The question addressed was which of 10 crystals that contain tantalum would have a formation energy of −0.2464 eV/atom with a tolerance of 0.0200 eV/atom. Calculations with PET-OMat-S in UPET 0.3.1 were performed on one candidate at a time.

Previously calculated values of the mean nearest-neighbour distance for the candidates were as follows.

```
candidate  structure  mean nearest-neighbour distance (Å)
TiTaAl6         C2/m                               2.7113
TaNbSi2         R-3m                               2.5811
Ta2WMo2           Cm                               2.7312
TiTaSiGe        Pmmm                               2.5988
Ta2Nb3N5        C2/m                               2.1674
TiTaAg2         P2/m                               2.8450
TaSi7C8          R3m                               1.9116
Ta2Co         I4/mcm                               2.5720
Ta2W3Mo         Cmm2                               2.7512
TiTa3C2         P3m1                               2.1775
```

Among crystals that contain tantalum, a larger mean nearest-neighbour distance had been found mostly to go with a higher formation energy in earlier results. The search made use of this trend.

Ta2Nb3N5 was calculated first, and its formation energy was found to be −0.9348 eV/atom.

As the value fell short of the target, the next candidate was TiTaAg2, whose mean nearest-neighbour distance was larger at 2.8450 Å. The result was 0.2226 eV/atom.

A straight line through the last two results put the target at a mean nearest-neighbour distance of about 2.5704 Å. Of the candidates left, Ta2Co came nearest, at 2.5720 Å, and it gave −0.2433 eV/atom.

The value agreed with the target of −0.2464 eV/atom, so this crystal was taken as the one sought.